Which of these 14 crystals that contain tellurium reaches a band gap of 2.583 eV (within 0.070 eV)? We check one candidate after another with PW91 calculations in GPAW. These calculations start from structures that had already been relaxed with r2SCAN.

Known mean atomic mass of the candidates:

| candidate | structure | mean atomic mass (u) |
|---|---|---|
| ZrTeH2O6 | R-3 | 31.7 |
| CaMg2CdTe4 | Cm | 88.9 |
| Zn2CdHg2Te5 | Imm2 | 128.2 |
| Pb2TeO5 | C2/m | 77.7 |
| Mg3ZnCd4Te5Se3 | Pm | 91.4 |
| Bi2TeO2 | I4/mmm | 115.5 |
| BaTeS2 | P-42_1m | 82.3 |
| BiP3Te4Se2 | Imm2 | 97.0 |
| Zn4Cd2Te3S3 | Cm | 80.4 |
| Sn4Te2SeS | Pm | 105.1 |
| Mg2PbTe2Se | Imm2 | 98.3 |
| Bi2Sb2Te4SeS | Cm | 128.3 |
| TlTe | I4/mcm | 166.0 |
| Tl2CdGeTe4 | I-42m | 138.0 |

Earlier results for crystals that contain tellurium show that those with a higher mean atomic mass mostly have a smaller band gap. We use that to pick the next candidate.

First up is BaTeS2, with a band gap of 1.199 eV.

Since that falls short, we go for a lower mean atomic mass. ZrTeH2O6, with a mean atomic mass of 31.7 u, gives 2.585 eV.

So this crystal matches within the tolerance, and the search stops here.